**On the biaxial strain in its plane required for a given film height of SnS2 (single layer)**

The aim is to find the biaxial strain in its plane at which the film height of SnS2 (single layer) equals 2.938 Å, within a tolerance of 0.004 Å. The calculations use LDA in VASP. The set of settings at which calculations were possible is limited to 0, +0.75, +1.5 and +3 %.

The starting point is +3 %, for which the calculation returns 2.859 Å.

A value that is too low at an extreme setting leaves only one direction open. Accordingly, +1.5 % was examined next, and it gave 2.900 Å.

A straight line through the last two results reaches the target at about +0.11 %. The nearest available setting is 0 %, which gives 2.940 Å.

The result is therefore within the tolerance, and the search concludes.